The lattice parameter a of ZrNi2 (cubic Laves) should come to 6.8713 Å, give or take 0.0040 Å. We vary the pressure and compute the lattice parameter a with PBEsol in Quantum ESPRESSO 7.5. The search is limited to 0, 1.5, 3 and 6 GPa. Runs at other settings are not possible.

Starting at 3 GPa yields 6.8343 Å. The current value is too low, and pressure usually shortens the lattice parameters. We therefore try 1.5 GPa and get 6.8566 Å. The linear estimate is about 0.5 GPa. We use 0 GPa, the nearest setting, and obtain 6.8735 Å. This lies within the tolerance of the target. The search took three runs.

Below is the full list of runs, in the order they were made.

```
pressure (GPa)   a (Å)
3               6.8343
1.5             6.8566
0               6.8735
```